The aim is to find, among 11 crystals that contain cadmium, one with a formation energy of -0.40 eV/atom (tolerance 0.07 eV/atom). Candidates are calculated one by one using PBE in VASP. Earlier calculations give the following values of volume per atom for the candidates:

\begin{tabular}{lrr}
\hline
candidate & structure & volume per atom (Å³) \\
\hline
MnCdO2 & R-3m & 12.38 \\
MgCd3Te2S2 & P3m1 & 30.12 \\
Cd7Te5Se2 & R3m & 34.36 \\
MnZn2CdO4 & P3m1 & 13.77 \\
Mg2ZnCdS4 & Cm & 23.07 \\
Cd3HgTe4 & R3m & 36.41 \\
CdHgAsBr & R3m & 33.17 \\
Mg3CdF8 & Pm-3m & 11.27 \\
BaCdCl2F2 & R-3m & 23.64 \\
MgZnCd2O4 & P3m1 & 14.59 \\
ZnCdPt2 & P4/mmm & 16.07 \\
\hline
\end{tabular}

For crystals that contain cadmium, earlier results link a larger volume per atom to a higher formation energy in most cases, so candidates were chosen with this in mind. Mg3CdF8 is calculated first and gives -3.05 eV/atom. To bring the value up, a candidate with a larger volume per atom is needed. Cd3HgTe4, whose volume per atom is 36.41 Å³, gives -0.38 eV/atom. That matches -0.40 eV/atom closely enough, so the search stops after two runs.